This record asks which of 11 crystals of space group Cm has a formation energy of -1.2073 eV/atom, to within 0.0500 eV/atom. The formation energy is calculated for one candidate at a time with vdW-DF-cx in SIESTA 5.4.2. The table below lists the volume per atom of each candidate, taken from earlier calculations.

| candidate | volume per atom (Å³) |
|---|---|
| In6Sb3As2P | 31.721 |
| GeSnSe2 | 25.413 |
| TaNb3TeS7 | 20.175 |
| AlGaO3 | 10.147 |
| In6Sb3PN2 | 26.939 |
| TaWTe2S2 | 21.605 |
| Ge2Sn3C | 24.871 |
| Ge2Sn2Se7S | 24.106 |
| BiSb3Te4Se2 | 31.594 |
| GePbO2 | 16.946 |
| GaInSbP | 27.754 |

Among crystals of space group Cm, a larger volume per atom has mostly gone with a higher formation energy in earlier results. The search used this as a guide. A first calculation for Ge2Sn3C returns 0.4610 eV/atom. Too high. Moving to a smaller volume per atom, the search takes AlGaO3, at 10.147 Å³, which returns -2.5559 eV/atom. Draw a straight line through the last two results. It reaches the target near a volume per atom of 16.729 Å³. The closest remaining candidate is GePbO2 (16.946 Å³), and it gives -1.2063 eV/atom. That matches -1.2073 eV/atom closely enough, so the search stops after three runs.